The question here is which of 10 crystals that contain nickel has a density of 6.88 g/cm³, within 0.20 g/cm³. The density is calculated for one candidate at a time with r2SCAN in VASP 6.6.1.

The table below gives the mean atomic mass of each candidate, which is available before the search begins.

```json
[
  {"candidate": "Ni2CuSi", "structure": "Heusler", "mean atomic mass (u)": 52},
  {"candidate": "CaNi4O8", "structure": "R-3m", "mean atomic mass (u)": 31},
  {"candidate": "Ti4Ni3IrSi4", "structure": "Pm", "mean atomic mass (u)": 56},
  {"candidate": "CoNiRu2Si8", "structure": "Cm", "mean atomic mass (u)": 45},
  {"candidate": "InNiCuPd", "structure": "Pmmm", "mean atomic mass (u)": 86},
  {"candidate": "Al3NiRhIr", "structure": "P4mm", "mean atomic mass (u)": 72},
  {"candidate": "CrFeNiPt", "structure": "Pmm2", "mean atomic mass (u)": 90},
  {"candidate": "SrNi3O4", "structure": "P4/mmm", "mean atomic mass (u)": 41},
  {"candidate": "Ni4Si3Ge", "structure": "Pm", "mean atomic mass (u)": 49},
  {"candidate": "Al3NiCuRh", "structure": "Amm2", "mean atomic mass (u)": 51}
]
```

For crystals that contain nickel, a higher mean atomic mass has mostly been found together with a higher density in earlier results. The search uses this to decide which candidate to calculate next. The first candidate is CrFeNiPt, whose density comes out as 11.66 g/cm³. Since the result lies above the target, a crystal with a lower mean atomic mass is taken next: Al3NiCuRh, at 51 u, which gives 6.69 g/cm³. The result matches the target of 6.88 g/cm³ within the tolerance, so the search stops with this crystal.